At which pressure does the minimum direct gap of HfTiPb2O6 (P4mm) reach 1.856 eV, within 0.020 eV? I ran PBE calculations in VASP to find out. For this check, the available settings are 0, 5, 10, 15 and 20 GPa, so the answer has to come from one of those.

Run 1 at 0 GPa comes out at 2.154 eV. The value from the first run is too high, and that run used the end setting of the range. So the only settings worth trying are on the opposite side. With 10 GPa the result is 1.848 eV. Good enough. The search ends here, after two runs in total.